At which pressure does the density of Ag2GePbO4 (P-3m1) reach 8.298 g/cm³, within 0.020 g/cm³? This was determined with LDA calculations in the unnamed code. Only the settings 0, 2, 4 and 6 GPa were accessible in the calculations.

The search begins at 0 GPa, where the result is 7.981 g/cm³. Because pressure raises the density, a result that is too low points to 4 GPa as the next setting. That run gives 8.311 g/cm³. With this value inside the tolerance, the search is complete. To obtain 8.298 g/cm³ exactly, interpolation between the runs suggests a setting of about 3.84 GPa.